Which strain along [001] under uniaxial stress gives CdPbS2 (Cm) the mean nearest-neighbour distance we want

What strain along [001] under uniaxial stress puts the mean nearest-neighbour distance of CdPbS2 (Cm) at 2.786 Å? Within 0.001 Å is good enough. We try settings one by one with PET-OMat-S in UPET 0.3.1. The choices are -2.25, -1.5, -0.75 and 0 %. Those are the only settings we can run.

First run: 0 %. Result: 2.806 Å. So far the value is too high. We know that stretching a crystal usually moves its atoms apart. So the next setting is -1.5 %. It gives 2.793 Å. The straight line through the last two results reaches the target near -2.31 %. So next is -2.25 %, the closest we have. That gives 2.786 Å. This one is within the tolerance. So we are finished. It took three runs.

Let's put all the runs in one table, first to last.

```
strain (%)	mean nearest-neighbour distance (Å)
0	2.806
-1.5	2.793
-2.25	2.786
```